Goal: among 10 crystals that contain tellurium, find one whose density is 4.61 g/cm³ within 0.20 g/cm³. Calculations use TM in VASP, one crystal at a time. Each candidate's mean atomic mass is given here:

| candidate | mean atomic mass (u) |
|---|---|
| Hg4TeSe3 (Cmmm) | 146 |
| NbTe4 (P4/mcc) | 121 |
| AlCdBiTe (R3m) | 119 |
| Li2SnTe3 (Imm2) | 86 |
| Ge3PbTe4 (Pm-3m) | 117 |
| ZnPb3Te4 (P-43m) | 150 |
| Li2SiTe3 (Imm2) | 71 |
| Pb4TeSe3 (Cmmm) | 149 |
| ZnHg3Te4 (P-43m) | 147 |
| MgTe (zinc blende) | 76 |

For crystals that contain tellurium, those with a higher mean atomic mass mostly have a higher density. We use this to choose the next candidate.

For Ge3PbTe4, the first candidate, the density is 6.95 g/cm³.

The value is above the target. We move to a lower mean atomic mass and try MgTe (76 u), which gives 3.81 g/cm³.

A straight line through the last two results puts the target at a mean atomic mass of about 86 u. Of the remaining crystals, Li2SnTe3 comes nearest (86 u). It gives 4.54 g/cm³.

That matches 4.61 g/cm³. The search ends after three runs.